Runs with r2SCAN in VASP are used to find the pressure at which AlRh (CsCl type) has a melting point of 2811.06 K, to within 30.00 K. Melting points come from a machine-learned potential, with a correction to r2SCAN. Calculations are available only at the following settings: 0, 3, 6 and 12 GPa.

The search begins at 0 GPa, which gives 2671.34 K. With the first value too low at an end of the available range, all remaining settings lie on one side of it. Next comes 6 GPa, at which the result is 2998.97 K. On a straight line through the two latest runs, the target falls at about 2.6 GPa. At 3 GPa, the nearest setting, the value is 2829.60 K. The result agrees with the target of 2811.06 K within the tolerance, so the search stops here.